GaSb (zinc blende): finding the share of Ga replaced by Ta that gives a chosen lattice parameter a

Which share of Ga replaced by Ta brings the lattice parameter a of GaSb (zinc blende) to 6.112 Å, within 0.002 Å? Calculations with PBEsol, carried out in the unnamed code, settle this. The available runs are limited to 0, 3.7, 6.25 and 12.5 %.

We begin at 12.5 %. The result is 6.152 Å. The opening run sat at one end of the range of settings. Its value is too high. This leaves only the settings on one side. The search continues with 3.7 %, which yields 6.127 Å. The value moved toward the target without reaching it. We therefore go on to 0 %, which yields 6.112 Å. With this result the target is met within the tolerance. In total the search took three runs.